At which share of Pd replaced by Ag does MgPdSb (half-Heusler) attain a shear modulus of 28.1 GPa, within a tolerance of 0.3 GPa? Calculations with PET-OMAD-S in UPET are used to answer this. The set of admissible settings is restricted to 0, 25, 50, 75 and 100 %.

Starting at 100 %, the value obtained is 15.3 GPa.
At the extreme setting used first, the computed value is too low. The remaining settings lie on a single side, and 75 % is taken next. It gives 20.7 GPa.
Fitting a straight line to the two most recent runs gives an estimate of about 41 %. The nearest setting that can be used is 50 %, where the result is 25.8 GPa.
Moving in the same direction as before, the next run is made at 25 %. It gives 27.4 GPa.
Since the previous step moved toward the target without reaching it, the setting is advanced to 0 %, where the result is 28.1 GPa.
As this lies within the tolerance, the search terminates here.

The table below lists each of the runs described above in the sequence in which they were carried out.

| share replaced (%) | shear modulus (GPa) |
|---|---|
| 100 | 15.3 |
| 75 | 20.7 |
| 50 | 25.8 |
| 25 | 27.4 |
| 0 | 28.1 |